At which biaxial strain in the (001) plane does the density of AlGaB4N6 (Pm) reach 4.22 g/cm³, within 0.01 g/cm³? Calculations with PBEsol in VASP answer this. Each candidate setting must come from this list: -3, -2, -1 and 0 %.

A first calculation at 0 % yields 4.14 g/cm³. The value so far is too low. Since stretching a crystal usually lowers its density, the next run moves to -1 %, which gives 4.22 g/cm³. That is within the tolerance, so the search stops here.